Among 15 crystals with the rock-salt structure, the question is which has an elastic constant C11 of 491.0 GPa, within 20.0 GPa. To answer it, candidates are calculated in turn with SCAN in VASP. Values of the volume per atom for all candidates, known from earlier calculations, are given here.

| candidate | volume per atom (Å³) |
|---|---|
| PbTe | 34.32 |
| TaC | 10.98 |
| ZrN | 12.05 |
| ZrC | 13.03 |
| NaI | 33.13 |
| SnSe | 27.02 |
| CsI | 58.34 |
| CsF | 26.86 |
| PbSe | 29.07 |
| InSe | 25.14 |
| RbF | 22.09 |
| SnTe | 31.86 |
| NaF | 11.76 |
| InS | 22.23 |
| InN | 12.58 |

For crystals with the rock-salt structure, previous results suggest a simple guide: where the volume per atom is larger, the elastic constant C11 is mostly lower. The candidates are picked with this in mind.

First calculated is InSe, and the result is 76.1 GPa.

Since the result lies below the target, we turn to a crystal with a smaller volume per atom. This is TaC, at 10.98 Å³, and it gives 766.9 GPa.

A linear estimate through the last two results gives a volume per atom of about 16.64 Å³. Next is ZrC, with 13.03 Å³, the closest among the remaining candidates. The result is 479.2 GPa.

This crystal is the one that was looked for, so the search ends here.